## Finding the share of Mg replaced by Au that gives Mg5ZnO6 (C2/m) a chosen lattice parameter b

This section looks for the share of Mg replaced by Au that gives Mg5ZnO6 (C2/m) a lattice parameter b of 3.0211 Å, allowing a tolerance of 0.0050 Å. The calculations were carried out with PET-OMat-S in UPET. In practice, runs were possible at the following settings and no others: 0, 6.67, 10 and 20 %.

Starting at 10 % gives a value of 3.0826 Å.

As the value is too high and the right direction is not yet known, the next run was at 0 %. It gives 3.0220 Å. The result is within the tolerance of the target, so the search finished after two runs.